The aim is to find the biaxial strain in its plane at which TiS2 (single layer) attains a maximum zone-centre phonon frequency without LO shift of 287 cm⁻¹ (tolerance 1 cm⁻¹). Calculations with GFN1-xTB in tblite 0.8.0 are used to answer this. The admissible settings are limited to 0, +1, +2 and +3 %.

At 0 %, the initial calculation yields 306 cm⁻¹. An extreme setting was used for the first run, and the resulting value exceeded the target. The remaining settings all lie on one side of it. Of these, +2 % came next and gave 292 cm⁻¹. The straight line through the previous two results meets the target at about +2.7 %. Taking the nearest available setting, +3 %, the value obtained is 287 cm⁻¹. This meets the target within the tolerance. The search concludes after three runs.